Searching crystals of two elements for a crystal with a given Young's modulus

We search 10 crystals of two elements for one with a Young's modulus of 76.85 GPa, within 9.00 GPa, and calculate the Young's modulus with PET-OMAD-S in UPET for one candidate at a time. Earlier calculations give the volume per atom for each candidate, as the table lists.

```
candidate     structure  volume per atom (Å³)
Y4Se3              R-3m                24.837
GaN            wurtzite                11.379
Te5Se3            Pm-3m                27.400
Hg3As2            Pn-3m                26.461
NbW6               C2/m                15.934
Au2Bi       cubic Laves                20.818
Nb3Rh             Pm-3n                16.681
Pd2Si      antifluorite                15.035
MoO3               Cmcm                14.106
ScZn2            I4/mmm                16.455
```

Among crystals of two elements, a larger volume per atom mostly goes with a lower Young's modulus, according to earlier results. The search uses this to pick candidates.

The first candidate is Te5Se3, and its Young's modulus comes out at 42.76 GPa.

Too low. We therefore turn to Y4Se3, whose volume per atom is smaller at 24.837 Å³, and obtain 85.22 GPa.

The result identifies this crystal as the one sought, which completes the search.